### Finding a wanted minimum direct gap among crystals of three elements

We search 14 crystals of three elements for a minimum direct gap of 0.498 eV, within 0.100 eV. Each candidate is calculated in turn with r2SCAN+D4 in VASP 6.6.1. The following table gives the formation energy of every candidate. The values come from earlier calculations.

| candidate | structure | formation energy (eV/atom) |
|---|---|---|
| Zn2NCl | P3m1 | -0.463 |
| La2SO2 | P-3m1 | -3.580 |
| Cu2ICl | P4mm | -0.417 |
| ZnIn2S4 | R3m | -0.814 |
| AgInTe2 | I-42d | -0.352 |
| MgZn3S4 | P3m1 | -1.186 |
| MgZn3Te4 | P3m1 | -0.663 |
| NaInBr4 | P3m1 | -1.094 |
| MgZn3Se4 | P3m1 | -0.987 |
| In2TeSe | P6_3mc | -0.542 |
| GaInS2 | P6_3mc | -0.744 |
| AgBO2 | I-42d | -1.618 |
| Lu2SO2 | P-3m1 | -3.548 |
| CdHgS2 | P-4m2 | -0.526 |

For crystals of three elements, a higher formation energy mostly goes with a smaller minimum direct gap. The choice of candidate follows this.

The search begins with La2SO2. The calculated minimum direct gap is 3.612 eV. To bring the value down, a crystal with a higher formation energy is chosen. This is GaInS2 (-0.744 eV/atom), which gives 1.489 eV. The result exceeds the target. We move to AgInTe2, with a higher formation energy of -0.352 eV/atom, and get 0.562 eV. This is the crystal sought. The search ends after three runs.